For MgS (rock salt), we look for the pressure at which the change in volume per atom comes to −10.604 %, allowing 0.400 % either way. We use LDA in GPAW for each calculation. One practical point before we go on: calculations can be done only at 3, 6, 9 and 12 GPa.

For a start, we try 9 GPa, which gives −8.549 %.
Too high. To see which way the value moves, we need a second run, this time at 6 GPa. It gives −6.093 %.
With a straight line through the two latest results, we expect the target near 11.5 GPa. The nearest setting we have is 12 GPa, and there we get −10.727 %.
This falls within the tolerance, so the search is finished.

Below you will find all of the runs above, listed in the order in which they were done.

```
pressure (GPa)  change in volume (%)
9                             −8.549
6                             −6.093
12                           −10.727
```